For CsF (rock salt), the pressure is varied until the density comes to 5.17 g/cm³, within 0.03 g/cm³. The calculations use r2SCAN in GPAW 26.7.0. Calculations are limited to 0, 1, 2, 3 and 4 GPa.

Starting at 3 GPa gives 5.06 g/cm³. The result so far is too low, and pressure raises the density. This points to 4 GPa. Result: 5.18 g/cm³. With 5.18 g/cm³ at 4 GPa, the target is met after two runs. Exactly 5.17 g/cm³ corresponds to roughly 3.92 GPa, interpolated between the runs.